To find the biaxial strain in the (001) plane that brings the volume per atom of TiSn3Se7S (Pm) to 24.539 Å³, within a tolerance of 0.030 Å³, a sequence of r2SCAN+D3(BJ) calculations was run with VASP. In practice this question can only be addressed at -2.4, -1.6, -0.8 and 0 %, since these are the only settings at which runs are possible.

The first run, at −0.8 %, gives 24.762 Å³.

The result so far was too high, and since stretching a crystal usually gives it more volume, the next run used −1.6 %, which gave 24.546 Å³. Since this meets the target of 24.539 Å³ within the tolerance, the search ended here, having required two runs in all.